Among 10 crystals that contain chlorine, we seek one whose transverse speed of sound equals 1.81 km/s within 0.04 km/s. The transverse speed of sound is computed with LDA in the unnamed plane-wave code, for a single candidate per run.

The table below lists the mean atomic mass of each candidate, which is already known.

| candidate | mean atomic mass (u) |
|---|---|
| Li2BrCl (R-3m) | 32 |
| Cu2BrCl (R-3m) | 61 |
| Pb4ICl7 (Pm) | 100 |
| CsPbBr2Cl (P4/mmm) | 107 |
| Ba4I7Cl (Pm) | 123 |
| Na2BrCl (R-3m) | 40 |
| Ag2BrCl (R-3m) | 83 |
| Ba4ICl7 (Pm) | 77 |
| Ba4I5Cl3 (Pm) | 108 |
| Sr4ICl7 (Pm) | 60 |

To guide the choice, we rely on a trend seen in earlier results for crystals that contain chlorine: where the mean atomic mass is higher, the transverse speed of sound is mostly lower.

The first calculation, for Sr4ICl7, gives 2.04 km/s. We are above the target and go to a higher mean atomic mass: the calculation for Ba4ICl7, with a mean atomic mass of 77 u, yields 1.83 km/s. This crystal is therefore the one we were looking for, and the search ends after two runs.